# A target transverse speed of sound among crystals with the cubic Laves structure

We search 9 crystals with the cubic Laves structure for a transverse speed of sound of 1.01 km/s within 0.09 km/s, calculating each candidate separately with MACE-MPA-0 in MACE 0.3.16.

The mean atomic mass is available in advance for every candidate and appears in the table below.

\begin{tabular}{lr}
\hline
candidate & mean atomic mass (u) \\
\hline
NaBi2 & 146.98 \\
CsZn2 & 87.89 \\
SrAl2 & 47.19 \\
CsBi2 & 183.62 \\
HfZn2 & 103.08 \\
KAs2 & 62.98 \\
CsP2 & 64.95 \\
ScAl2 & 32.97 \\
Co2Mo & 71.27 \\
\hline
\end{tabular}

This trend holds for crystals with the cubic Laves structure in earlier results: as the mean atomic mass gets higher, the transverse speed of sound mostly gets lower. It guides which candidate comes next.

The first candidate is HfZn2, with a transverse speed of sound of 2.39 km/s. The result exceeds the target. We pick NaBi2, with a higher mean atomic mass of 146.98 u, and obtain 1.00 km/s. The result falls within the tolerance of the target, so this crystal is the one sought, found after two runs.